I have 10 crystals that contain aluminium to choose from and want one with a minimum direct gap of 1.862 eV, within 0.100 eV. The minimum direct gap is calculated with PBEsol in the unnamed code, candidate by candidate. From earlier calculations I already know the formation energy of each candidate:

| candidate | formation energy (eV/atom) |
|---|---|
| Al4GaN5 (I-4) | -1.2770 |
| AlIn3Sb3P (R3m) | -0.0974 |
| ScAl2InN4 (P3m1) | -1.0747 |
| Al3In2N5 (Immm) | -0.5387 |
| Al4SeS3 (Pm) | -0.7573 |
| Al2InSbP2 (P3m1) | -0.2762 |
| Al3SbAsP (P3m1) | -0.3232 |
| Al3AgAs2Se2 (P-4m2) | -0.4871 |
| AlGa2InP4 (P3m1) | -0.3705 |
| La2ScAlO6 (P-6m2) | -3.3223 |

Within crystals that contain aluminium, the earlier data show that a higher formation energy usually means a smaller minimum direct gap. This guides which crystal I look at next.

The first candidate is AlIn3Sb3P. Its minimum direct gap comes out as 0.235 eV.

That is too low, so I turn to a crystal with a lower formation energy: Al4GaN5, whose formation energy is -1.2770 eV/atom. It gives 3.543 eV.

From the last two results, a straight line suggests a formation energy near -0.6776 eV/atom. I take Al4SeS3, the nearest of those left at -0.7573 eV/atom, and obtain 1.814 eV.

So this is the crystal the search was after, and I stop here.